At what biaxial strain in the (100) plane does the volume per atom of ZrSi2O6 (C222) come to 17.2 Å³, within 0.1 Å³? This is settled by calculations with LAMMPS 22 Jul 2025 using rigid-ion Morse. Calculations are available only at -4.5, -3, -1.5 and 0 %, so the answer has to be drawn from these settings.

The first run, at −1.5 %, gives 17.5 Å³. The result so far was too high, and since stretching a crystal usually gives it more volume, the next run used −4.5 %, which gave 16.9 Å³.

A straight line through the last two runs reaches the target at about −3.0 %, and the nearest available setting, −3 %, gives 17.2 Å³. Since this meets the target of 17.2 Å³ within the tolerance, the search ended here, having required three runs in all.

The runs described above are collected in the following table in the order in which they were carried out.

| strain (%) | volume per atom (Å³) |
|---|---|
| −1.5 | 17.5 |
| −4.5 | 16.9 |
| −3 | 17.2 |